## What biaxial strain in its plane gives In2TeSe (single layer) the mean nearest-neighbour distance we want?

The aim is to find the biaxial strain in its plane that gives In2TeSe (single layer) a mean nearest-neighbour distance of 2.804 Å, within 0.001 Å. This is worked out with a series of calculations using PET-OMat-S in UPET. Results can be obtained for 0, +0.75, +1.5 and +2.25 % and nothing in between.

A first calculation at 0 % yields 2.781 Å.

Physics gives a clear hint here, since stretching a crystal usually moves its atoms apart. As the value so far is too low, the next step is +1.5 %, which yields 2.796 Å.

Drawing a straight line through the last two results puts the target near +2.30 %. We take +2.25 %, the closest setting on offer, and get 2.804 Å.

That is close enough, and the search ends.